## Setting the density of GeSnTeS (P4/mmm) through the pressure

For GeSnTeS (P4/mmm), the pressure is sought at which the density equals 6.032 g/cm³ within a tolerance of 0.030 g/cm³. The calculations use LDA in VASP. At settings other than 0, 2, 4 and 6 GPa, no runs could be done.

A first run is made at 6 GPa. It gives 6.334 g/cm³. The current result is too high, and pressure raises the density. This fixes the side on which the next setting is chosen. At 2 GPa the calculation gives 6.013 g/cm³.

The deviation from the target is now within the tolerance, and the search is concluded. By interpolation between the runs, the setting that gives exactly 6.032 g/cm³ is about 2.24 GPa.